We're looking among 9 crystals of space group Cmm2 that contain oxygen for one with a minimum direct gap of 1.038 eV, give or take 0.060 eV. Each candidate is calculated with PBE in CP2K, one after the other. So before starting, here is the formation energy of each candidate, as found in earlier calculations.

```
candidate	formation energy (eV/atom)
Zr2TiSiO8	-2.985
ZrHf4Pb5O15	-2.580
ZrHf2TiO8	-3.372
HfSi2GeO8	-2.436
Hf2SiSnO8	-2.691
Zr2HfSiO8	-3.118
Ti2Sn3O10	-2.019
Cu2Ag2SO	-0.188
ZrSi2GeO8	-2.357
```

We can lean on what is known for crystals of space group Cmm2 that contain oxygen. There, those with a higher formation energy have mostly shown a smaller minimum direct gap, and this guides the choice. We start with ZrHf2TiO8, and its minimum direct gap comes out at 2.420 eV. The result is above the target, so we pick a crystal with a higher formation energy, namely Ti2Sn3O10 at −2.019 eV/atom, and get 1.678 eV. We're over the target, so the next candidate should have a higher formation energy. Cu2Ag2SO has −0.188 eV/atom, and it comes out at 0.601 eV. We've now done three runs, and it's worth stepping back. The pattern in the results, together with the search rule, points to a formation energy between −2.019 eV/atom and −0.188 eV/atom. When we check the candidates we haven't run yet, none of them has a value there. So we stop here without a match, and the closest result remains 0.601 eV for Cu2Ag2SO.